Goal: a volume per atom of 23.417 Å³ for Cu2ZnSnSe4 (I-42m), within 0.010 Å³, set by biaxial strain in the (100) plane. All runs are PET-MAD-S 1.6 calculations in UPET. Runs are possible only at 0, +0.5, +1 and +1.5 %.

A first calculation at +0.5 % yields 23.265 Å³. The current value is too low, and stretching a crystal usually gives it more volume. The search therefore moves to +1 %. The result there is 23.343 Å³. From a straight line through the last two points, the target lies near +1.47 %. At +1.5 %, the nearest setting, the result is 23.419 Å³. The result lies within the tolerance, and no further runs are needed.